Among 8 crystals that contain yttrium, we look for a maximum zone-centre phonon frequency without LO shift of 372 cm⁻¹ with a tolerance of 10 cm⁻¹. The maximum zone-centre phonon frequency without LO shift of each candidate is calculated with PET-MAD-S 1.6+D3(BJ) in UPET, one at a time.

Earlier calculations give the mean nearest-neighbour distance of each candidate, as listed below.

\begin{tabular}{lrr}
\hline
candidate & structure & mean nearest-neighbour distance (Å) \\
\hline
YScGaN3 & Imm2 & 2.18 \\
YSc2Ga2N5 & Imm2 & 2.17 \\
Ba3Y2S6 & I4/mmm & 2.72 \\
YGaIn2N4 & Cm & 2.06 \\
Y3Sc2InN6 & Pm & 2.30 \\
Y2ScInN4 & I-4m2 & 2.31 \\
YScAlN3 & P3m1 & 2.21 \\
Y2Sc3Al2N7 & R3m & 2.22 \\
\hline
\end{tabular}

To decide which candidate to try, we use what is known about crystals that contain yttrium. Earlier results show that those with a larger mean nearest-neighbour distance mostly have a lower maximum zone-centre phonon frequency without LO shift.

1. Starting with Y3Sc2InN6, we obtain 627 cm⁻¹.
2. This is too high, so the next candidate should have a larger mean nearest-neighbour distance. We take Ba3Y2S6, whose mean nearest-neighbour distance is 2.72 Å. It gives 379 cm⁻¹.

This matches the target of 372 cm⁻¹ within the tolerance, so this crystal is the one we are looking for.